### Finding the biaxial strain in the (0001) plane that gives NaBiS2 (R-3m) the wanted minimum direct gap

The question addressed here is at which biaxial strain in the (0001) plane the minimum direct gap of NaBiS2 (R-3m) reaches 1.51 eV, within 0.01 eV, and calculations with VASP 6.6.1 at the PBE level are used to answer it. Because runs can be performed only at 0, +0.75, +1.5 and +2.25 %, the discussion that follows is confined to these settings.

A calculation at 0 % provides the starting value of 1.62 eV. A value that is too high at the very end of the range leaves only the settings on one side to be tried, and the search accordingly moved to +1.5 %, where the result was 1.53 eV. Continuing in the same direction, the next run at +2.25 % returns 1.48 eV. Although the neighbouring settings +1.5 % and +2.25 % bracket the target of 1.51 eV, neither result lies within the tolerance, so no setting meets the requirement. Of the two, +1.5 % comes closest with 1.53 eV, and linear interpolation places the target at about +1.80 %.

All of the runs mentioned in this section appear in the table below, listed in the order they were performed.

| strain (%) | minimum direct gap (eV) |
|---|---|
| 0 | 1.62 |
| 1.5 | 1.53 |
| 2.25 | 1.48 |